The question considered here is which of 11 crystals of space group Cm that contain nitrogen has a mean nearest-neighbour distance of 2.290 Å, within 0.020 Å. The mean nearest-neighbour distance is calculated for one candidate at a time with PBE in VASP.

As a guide, the table below gives the mean atomic mass, which is known for every candidate:

```
candidate      mean atomic mass (u)
Ga4AsN3                        49.5
Ga2B2PN3                       29.3
Ti3Mo5CN7                      45.8
Zr3Ti3MoN7                     43.7
ZrHf5C3N3                      88.5
AlGa5In2As6N2                  67.7
TaNb2CN2                       67.8
TaNbN                          96.0
Al4GaBN6                       22.7
YSc2AlIn2N6                    43.3
AlGa5P2N4                      41.1
```

For crystals of space group Cm that contain nitrogen, previous results indicate that the mean nearest-neighbour distance is mostly larger where the mean atomic mass is higher. The choice of the next candidate is based on this trend.

Starting with AlGa5P2N4, one obtains a mean nearest-neighbour distance of 2.032 Å. The value lies below the target. The search therefore turns to TaNb2CN2, whose mean atomic mass of 67.8 u is higher, and obtains 2.236 Å. Being too low, this result points to a crystal with a higher mean atomic mass. The choice falls on ZrHf5C3N3 (88.5 u), which yields 2.285 Å. With 2.285 Å, ZrHf5C3N3 reaches the target after three runs.